We searched for the pressure that brings the maximum atomic spin moment of MnS (NiAs type) to 2.37 μB within 0.07 μB, calculating each setting with PBE in FLEUR MaX-R8.1. The available runs are restricted to 0, 5, 10, 15 and 20 GPa, and intermediate settings were not computed.

The search began at 0 GPa, where the value is 3.85 μB. With the first run at an extreme setting giving too high a value, there was only one way to go, and 10 GPa was run next, giving 2.71 μB. By a linear estimate from the last two results the target lies near 13.0 GPa, so the next run was at 15 GPa, the closest available, giving 2.36 μB. That is close enough to the target, 2.37 μB, and the search stops here after three runs.

Taken together, the runs described above are shown in the table below in the sequence in which they were done.

```json
[
  {"pressure (GPa)": 0, "max. spin moment of an atom (μB)": 3.85},
  {"pressure (GPa)": 10, "max. spin moment of an atom (μB)": 2.71},
  {"pressure (GPa)": 15, "max. spin moment of an atom (μB)": 2.36}
]
```